Using VASP with PBE, we calculate the maximum zone-centre phonon frequency without LO shift of 10 crystals of space group R3m one at a time, until one reaches 362.40 cm⁻¹ within 10.00 cm⁻¹. Earlier calculations provide the bulk modulus of every candidate, which we collect here.

```
candidate    bulk modulus (GPa)
Li2AlGaGe2                52.85
Mg2Cd2Te3Se               36.69
Ga3B2SbAs4                70.43
Ca2ClF3                   45.55
CsScPBr                   31.23
MgAlGaSe4                 34.40
NaAsSeS                   44.87
InBSbAs                   61.60
CuSbSO                    70.55
Ga2In3As4P                54.18
```

Earlier results for crystals of space group R3m show that those with a higher bulk modulus mostly have a higher maximum zone-centre phonon frequency without LO shift. We use this to guide the choice of candidates.

The first candidate is NaAsSeS, and its maximum zone-centre phonon frequency without LO shift comes out as 255.28 cm⁻¹.

Since the value is too low, the next candidate should have a higher bulk modulus. We take Li2AlGaGe2, with 52.85 GPa, which gives 360.49 cm⁻¹.

That matches the target of 362.40 cm⁻¹, so this is the crystal we wanted, and the search is complete after two runs.